Among 11 crystals that contain sodium, a crystal is sought with a band gap of 1.15 eV, within a tolerance of 0.20 eV. The band gap of each candidate is calculated in turn with PW91, using GPAW.

Earlier calculations provide the mean nearest-neighbour distance for every candidate, as given in the following table.

```
candidate          mean nearest-neighbour distance (Å)
NaLiCu2Se2 (P4mm)                               2.6477
Na2HF (P4/mmm)                                  2.3639
Na2ScTe2F (Cmmm)                                2.6094
NaH (rock salt)                                 2.4133
NaNbS2 (P6_3/mmc)                               2.5882
NaBiS2 (P4/mmm)                                 2.7763
NaAlO2 (Fd-3m)                                  2.1370
NaCrS2 (R-3m)                                   2.5395
NaF (rock salt)                                 2.3375
Na4HF3 (Pm-3m)                                  2.3514
NaI (rock salt)                                 3.2629
```

For crystals that contain sodium, earlier results suggest that a larger mean nearest-neighbour distance usually accompanies a smaller band gap, and the candidates are chosen with this in mind. The search begins with Na2ScTe2F, whose band gap is calculated to be 0.27 eV. Since the value falls short of the target, the next candidate should have a smaller mean nearest-neighbour distance. The choice falls on NaCrS2 (2.5395 Å), which gives 1.13 eV. This crystal is therefore the one sought, and the search ends.